The aim is to find the share of I replaced by Cl at which the volume per atom of CuI (zinc blende) reaches 18.69 Å³, within 0.40 Å³. Calculations with PBEsol in Quantum ESPRESSO 7.5 are used. Results can be obtained for 0, 25, 50, 75 and 100 %, but not for intermediate or other settings.

At 25 %, the first run yields 24.12 Å³. Too high, and the direction is not yet known. A probe at 75 % gives 20.23 Å³. By linear estimate from the last two runs, the target lies at about 95 %. The run at 100 %, the nearest setting available, gives 18.48 Å³. The result meets the target of 18.69 Å³ within tolerance, so the search stops here, after three runs.